For NbAs (I4_1md), the biaxial strain in the (100) plane is varied until the volume per atom equals 16.60 Å³ within 0.05 Å³. Each run is a HISS+SOC calculation in the unnamed code. Runs are available only at the following settings: -2.4, -1.2, 0, +1.2 and +2.4 %.

Run 1 at 0 %: 17.08 Å³. Value so far: too high. Known behaviour: stretching a crystal usually gives it more volume. Next setting: −2.4 %, result 16.62 Å³. This is within tolerance of the target, and the search ends.